Finding the right biaxial strain in the (0001) plane for a chosen volume per atom in Mg6Te2SeS3 (P31m)

The goal is a volume per atom of 27.05 Å³ for Mg6Te2SeS3 (P31m), give or take 0.03 Å³. The question is what biaxial strain in the (0001) plane gets there. We use PBE calculations in the unnamed code to find out. Runs were possible at a fixed set of settings only. These were -0.5, 0, +0.5 and +1 %.

The first run is at +0.5 %. It gives 27.29 Å³.

The current value is too high. Here the physics helps, since stretching a crystal usually gives it more volume. The next setting is therefore 0 %. It gives 27.15 Å³.

A linear estimate puts the target at roughly −0.36 %. We try −0.5 %, the nearest setting, and get 27.00 Å³.

No setting hits the target. −0.5 % and 0 % sit next to each other, and their results bracket 27.05 Å³. Both miss by more than the tolerance allows. −0.5 % comes closest, at 27.00 Å³. Drawing a straight line between them puts the target near −0.33 %.